# The biaxial strain in the (001) plane at which NiPS3 (C2/m) reaches a given mean nearest-neighbour distance

At which biaxial strain in the (001) plane does the mean nearest-neighbour distance of NiPS3 (C2/m) reach 2.1302 Å, within 0.0010 Å? Calculations with PET-OMat-S+D3(BJ) in UPET answer this. Calculations are available only at the following settings: 0, +1, +2 and +3 %.

The first run, at 0 %, gives 2.1160 Å. The value so far is too low. Since stretching a crystal usually moves its atoms apart, the next setting lies on the side that corrects this, and it is +1 %. It gives 2.1229 Å. By a linear estimate from the two latest runs the target lies at about +2.1 %, so the next run is made at +2 %, the nearest setting available. It gives 2.1302 Å. This lies within the tolerance of the target, so the search ends after three runs.